For NaLiTaNbO6 (C2), we want a strain normal to the plane of -0.88 % (within 0.09 %) and ask which biaxial strain in the (100) plane gives it. Calculations with PBE in VASP 6.6.1 were used to find out. Our choice was restricted to the settings we could actually run, which were -2, -1, +1 and +2 %.

At -2 %, the result is 0.93 %. Since a crystal that is stretched in a plane usually gets thinner across it and our value was too high, it made sense to try -1 % next. That run gave 0.45 %.

From a straight line through the last two runs we expect the target at about +1.8 %. The nearest setting is +2 %, giving -0.87 %. That is within the tolerance, so the search stops here.